### Progress on adjusting biaxial strain in the (100) plane to bring the strain normal to the plane of Zn3P2 (P4_2/nmc) to a target value

We want to find the biaxial strain in the (100) plane at which the strain normal to the plane of Zn3P2 (P4_2/nmc) comes to 1.6 %, to within 0.2 %, using PET-OMAD-S+D3(BJ) calculations in UPET 0.3.1. The setup allows runs at -2, -1, +1 and +2 % only, and nothing in between.

The first run, at +2 %, gives -1.4 %.

Our current value was too low. Physics helps here: a crystal that is stretched in a plane usually gets thinner across it. That fixes the side of the next setting, -1 %, and the run there gave 0.8 %.

A straight line through the last two runs reaches the target at about -2.1 %. The nearest setting available is -2 %, and it gives 1.6 %.

That result falls inside the tolerance, and the search ends after three runs.